This workflow searches 10 crystals of space group P6_3/mmc for a minimum direct gap of 4.38 eV, accepting results within 0.10 eV. Each candidate is calculated in turn with r2SCAN+D3(BJ)-ATM in the unnamed code.

The mean atomic mass of each candidate is already known and is listed below.

| candidate | mean atomic mass (u) |
|---|---|
| CuScO2 | 35.12 |
| AlCuO2 | 30.63 |
| MoS2 | 53.36 |
| WO2 | 71.95 |
| InTe | 121.21 |
| LiScO2 | 20.97 |
| GaCuO2 | 41.32 |
| InS | 73.44 |
| LaAgO2 | 69.69 |
| InSe | 96.90 |

For crystals of space group P6_3/mmc, earlier calculations indicate that a smaller minimum direct gap mostly accompanies a higher mean atomic mass. The candidates are ranked accordingly.

For the first candidate, AlCuO2, the result is 2.82 eV.

Too low. The next choice is LiScO2, whose mean atomic mass of 20.97 u is lower, and it yields 4.38 eV.

The value is close enough to 4.38 eV, so this is the crystal required.